Setting biaxial strain in the (11-20) plane so that CaZnO2 (P3m1) has the wanted minimum direct gap

We look for the biaxial strain in the (11-20) plane that brings the minimum direct gap of CaZnO2 (P3m1) to 1.623 eV, within 0.007 eV, calculating each setting with LDA in the unnamed code. We can only run the calculations at -4.5, -3, -1.5 and 0 %.

Run one is at 0 %. It gives 1.708 eV.

The value from the first run, made at the extreme setting, is too high. With only one direction left, we take -1.5 % next. The result is 1.666 eV.

From the last two runs, a linear estimate points to -3.0 %. Rounding to the nearest available setting, we run at -3 % and obtain 1.618 eV.

This is within the tolerance, so the search ends here.